# Using thickness of a hydrogen-capped film with (110) faces to adjust the minimum direct gap of SiGe (zinc blende)

The question is this. At which thickness of a hydrogen-capped film with (110) faces does the minimum direct gap of SiGe (zinc blende) reach 1.4 eV, within 0.1 eV? We answer it with calculations using WC in GPAW. Not every setting can be computed. The runs are limited to 5.9, 7.9, 9.8 and 11.8 Å.

The first run, at 7.9 Å, gives 1.1 eV. That is too low. One run does not show which way to go, so a second run follows at 9.8 Å. It gives 1.0 eV. The direction was wrong. A run on the opposite side, at 5.9 Å, gives 1.4 eV. That value is near enough to the target, so we stop after three runs.